Candidates: 9 crystals of space group P6_3/m. Wanted: a band gap of 4.3 eV, tolerance 0.2 eV. The band gap is computed candidate by candidate with PBEsol in FLEUR.

Candidates and their known mean atomic mass:

```
candidate  mean atomic mass (u)
Si3N4                     20.04
LaBr3                     94.66
LuCl3                     70.33
Ge3N4                     39.13
TlFe3Te3                 107.82
LaCl3                     61.31
TlMo3Te3                 125.00
TlNi3Te3                 109.04
KMo3S3                    60.45
```

Guide for this search: among crystals of space group P6_3/m, those with a higher mean atomic mass mostly have a smaller band gap. This comes from earlier results.

First: LaBr3. Result: 3.2 eV.

That is too low. Next comes a crystal with a lower mean atomic mass: LuCl3, at 70.33 u. It gives 3.7 eV.

Drawing a straight line through the last two results gives a mean atomic mass of about 41.13 u. Ge3N4, at 39.13 u, is the nearest candidate left. Its result is 2.1 eV.

The result for Ge3N4 moved away from the target, against the rule of thumb. The mean atomic mass is not all that counts. The search goes on. Since the value is below the target, Si3N4 is chosen for its lower mean atomic mass (20.04 u). Result: 4.2 eV.

This is the crystal the search was for. The search ends.